We look for the biaxial strain in the (0001) plane that gives GaAlN2 (P3m1) a band gap of 2.78 eV, to within 0.02 eV, using PBEsol+D3(BJ) in GPAW. The structures come from an earlier relaxation with PBEsol, a different method from the one used here. The setup allows runs at -2, -1, 0, +1 and +2 % and at no other settings.

Starting point −2 %. Result: 2.92 eV. The value from the first run, at an end of the range, is too high. The search therefore continues on the remaining side with 0 %, and the result is 2.86 eV. From the last two runs a straight line gives roughly +2.7 %. We take +2 % as the nearest setting. Result: 2.61 eV. We fit a straight line to the last two runs, which hits the target near +0.6 %. The run at +1 %, closest to that, gives 2.78 eV. The value is close enough to 2.78 eV, so the search closes after four runs.